Sought: the pressure at which PtSi (Pnma) has a lattice parameter b of 3.5255 Å, within 0.0030 Å. Calculated with LDA in SIESTA 5.4.2. The settings open to calculation are 0, 3, 6 and 12 GPa, and no others.

First run at 0 GPa: 3.5930 Å. The current value is too high. It is known that pressure usually shortens the lattice parameters. The next setting is therefore 3 GPa, giving 3.5746 Å. Taking the last two runs as a straight line, the target falls at about 11.0 GPa. The closest setting available, 12 GPa, yields 3.5254 Å. This is within the tolerance. The search is complete after three runs.

The table below gives every run in order of execution.

| pressure (GPa) | b (Å) |
|---|---|
| 0 | 3.5930 |
| 3 | 3.5746 |
| 12 | 3.5254 |